Tuning the volume per atom of WMoS4 (Pmma) through the pressure

The aim of this part of the work was to locate the pressure for which the volume per atom of WMoS4 (Pmma) equals 17.446 Å³ within a tolerance of 0.060 Å³. The calculations were carried out with r2SCAN+rVV10 in the unnamed code. Since runs are possible only at 0, 1, 2, 3 and 4 GPa, the answer is restricted to these values.

At 0 GPa, the initial run gives 18.103 Å³. It is known that pressure lowers the volume per atom. As the current result was too high, this pointed to 2 GPa as the next setting, and the run there gave 17.419 Å³. At 2 GPa, the value of 17.419 Å³ meets the target of 17.446 Å³, after two runs in total.